Setting biaxial strain in the (0001) plane to reach a given minimum direct gap in Li2NbBiO6 (R3)

Search over biaxial strain in the (0001) plane for Li2NbBiO6 (R3). Goal: minimum direct gap = 1.580 eV within 0.020 eV. Runs: PBEsol, VASP. Runs are available only at 0, +1.5, +3 and +4.5 %.

At +4.5 %: 1.304 eV. Result of the first run is below the target. That run already sat at the limit of the range, so the search can only move one way. +3 % gives 1.496 eV. The last step helped but did not reach the target, so 0 % is next. It gives 1.641 eV. Estimate by straight line: +1.3 %. Next run at +1.5 %: 1.591 eV. The result is close enough to 1.580 eV. Search ends.